Calculations with MACE-MPA-0, run in MACE, can tell us at which strain along [0001] under uniaxial stress the volume per atom of La (P6_3/mmc) comes to 37.47 Å³, within a tolerance of 0.03 Å³. Only the following settings can be computed: 0, +1, +2 and +3 %.

A first calculation at +3 % yields 37.69 Å³.

The value so far is too high. Since stretching a crystal usually gives it more volume, the next setting to try is +1 %, on the side this points to. It gives 37.24 Å³.

A straight line through the last two runs reaches the target at about +2.0 %. The nearest available setting is +2 %, which gives 37.47 Å³.

At +2 % we get 37.47 Å³, close enough to 37.47 Å³. The search is complete after three runs.